For BN (P-6m2), the share of B replaced by Al required to bring the band gap to 4.44 eV, within 0.10 eV, was established by a series of r2SCAN+rVV10 calculations with VASP. The structures used here were obtained from a preceding relaxation with rev-vdW-DF2. Only the settings 0, 16.7, 66.7, 83.3 and 100 % could be sampled in the calculations.

The first calculation, performed at 100 %, yielded 2.25 eV. The first run was performed at an end of the range of settings and fell short of the target. The remaining candidates therefore lay on one side only, and the calculation was repeated with 66.7 %, giving 3.07 eV. A linear estimate based on the last two results places the target near 11 %. The closest available setting is 16.7 %, at which 4.39 eV was obtained. This result agrees with the target within the tolerance, so that no further runs were required.